The aim is to find, by calculation with PBE+D4 in CP2K 2026.2, the pressure for which the lattice parameter a of LiBr (rock salt) equals 5.3903 Å within 0.0200 Å. Calculations are available at 0, 1.5, 3 and 6 GPa and at no other settings.

The first run, at 0 GPa, gives 5.4268 Å.
It is known that pressure usually shortens the lattice parameters. Given a value that is too high, the search turns to 1.5 GPa, where the result is 5.3442 Å.
Between 0 GPa and 1.5 GPa, two adjacent settings, the target of 5.3903 Å is passed, but both results miss it by more than the tolerance. Of these, 0 GPa comes nearest, at 5.4268 Å. Linear interpolation places the target at about 0.7 GPa.